## Searching crystals of space group P2_1/c for a given band gap

The workflow calculates the band gap of 9 crystals of space group P2_1/c, one at a time. It stops when a result lies within 0.100 eV of 1.062 eV. The calculations use r2SCAN+rVV10 in VASP 6.6.1. The structures used here come from a prior relaxation with PBE+D3(BJ).

For all candidates, the mean atomic mass is known in advance. It is listed in the following table.

| candidate | mean atomic mass (u) |
|---|---|
| MnC2O6 | 19 |
| AgF2 | 49 |
| As2O3 | 40 |
| SbOF | 52 |
| As2Se3 | 77 |
| As2S3 | 49 |
| AuTeI | 150 |
| Sn5O6 | 63 |
| NaBH4O4 | 10 |

In earlier results for crystals of space group P2_1/c, the mean atomic mass and the band gap mostly move in opposite directions. Candidates with a higher mean atomic mass are therefore expected to have a smaller band gap. This guides the choice. The first calculation is for As2S3. The band gap is 1.760 eV. The value is too high. Sn5O6 is calculated next, because its mean atomic mass of 63 u is higher. The result is 1.758 eV. Since the value is too high, the next crystal needs a higher mean atomic mass. As2Se3 has a mean atomic mass of 77 u. Its calculated value is 1.025 eV. The target of 1.062 eV is met by this crystal. The search stops after three runs.